Selecting from crystals that contain oxygen by volume per atom

Calculations with MACE-MPA-0 in MACE 0.3.16 are used to search 14 crystals that contain oxygen. The target is a volume per atom of 32.260 Å³, with a tolerance of 0.400 Å³. One candidate is calculated at a time. Each candidate is listed with its mean atomic mass, which is known beforehand.

```
candidate    structure  mean atomic mass (u)
TaAlO4          Cmc2_1                  45.3
ZnCdSeO     I2_12_12_1                  68.2
Ba3Ti2SnO9        Amm2                  51.4
La3TaO7           Cmcm                  64.5
TiSi2GeO8          P-1                  25.4
TaHO3             R-3c                  46.0
YInSi2O7            C2                  33.8
ZrGe3O8           Pmmm                  36.4
Sr2SnPbO6         I4/m                  59.7
Rb2La2Sb2O        Imm2                 101.2
MgZn3O4            R3m                  35.6
In4SiO8           C2/m                  47.3
HfSiO4          I4_1/a                  45.1
Na4B2O5           C2/c                  17.6
```

Among crystals that contain oxygen, a higher mean atomic mass mostly goes with a larger volume per atom. We use this to guide the search.

The search starts with Ba3Ti2SnO9, which gives 13.647 Å³.

The value is too low. A higher mean atomic mass is called for, so Rb2La2Sb2O comes next (101.2 u). The result is 32.334 Å³.

The result matches the target of 32.260 Å³. This crystal is the one sought.